Goal: a volume per atom of 22.3 Å³, with a tolerance of 0.5 Å³. Candidates: 11 crystals that contain tin. Method: r2SCAN+rVV10 in the unnamed code, one crystal per run. The mean atomic mass is already known for every candidate:

\begin{tabular}{lrr}
\hline
candidate & structure & mean atomic mass (u) \\
\hline
CuSn3O4 & Pmm2 & 60.5 \\
SnSb2Te4 & R-3m & 124.7 \\
Sn3N4 & P6\_3/m & 58.9 \\
La2Ni2Sn & P4/mbm & 102.8 \\
NiAuSn6Bi2 & C2 & 138.6 \\
Zr3SnPb2O9 & P-3m1 & 63.4 \\
Nb3SnPb2O9 & P-3m1 & 63.7 \\
ZrSnTe2S2 & P-6m2 & 88.2 \\
Sr2TiSnO6 & Fm-3m & 43.8 \\
ZrSnS4 & P-3m1 & 56.4 \\
TaSn2BiO6 & Amm2 & 72.3 \\
\hline
\end{tabular}

Among crystals that contain tin, those with a higher mean atomic mass mostly have a larger volume per atom, according to earlier results. The choice follows that.

1. To begin, Zr3SnPb2O9 was calculated. It gives 14.3 Å³.
2. Too low. A crystal with a higher mean atomic mass comes next: La2Ni2Sn, at 102.8 u. It gives 22.1 Å³.

La2Ni2Sn meets the target with 22.1 Å³, after two runs.